We sought the pressure at which the mean nearest-neighbour distance of AlAuTeSe (P4mm) reaches 2.63 Å within 0.01 Å, using r2SCAN calculations in VASP. Calculations are available only at the following settings: 0, 2, 4 and 8 GPa.

The search started at 0 GPa with a result of 2.66 Å.

Because pressure usually brings the atoms closer together, a value that is too high indicates on which side the target lies. The next run was therefore made at 4 GPa and yielded 2.63 Å. The result is within the tolerance, so no further runs were required.